This section determines, by PBEsol calculations in the unnamed plane-wave code, the share of Sn replaced by Ge for which the formation energy of Sn2Sb (P2) is 0.170 eV/atom, within 0.004 eV/atom. Results may be obtained at 0, 12.5, 62.5, 87.5 and 100 %, but not at intermediate or other settings.

The initial run is made at 0 % and gives 0.002 eV/atom. The value from the first run was too low, and that run already used an extreme setting. So the search can only go one way. 12.5 % comes next and gives 0.028 eV/atom. A linear estimate from the last two runs places the target near 81 %. The closest available setting is 87.5 %, which gives 0.163 eV/atom. The last step went the right way but not far enough, so the next run is made further on, at 100 %. It gives 0.182 eV/atom. The target value, 0.170 eV/atom, falls between the results for 87.5 % and 100 %, which are neighbouring settings. Neither result lies within the tolerance, and the search therefore found no suitable setting. The setting 87.5 % comes closest, with 0.163 eV/atom, and a linear estimate places the target near 92 %.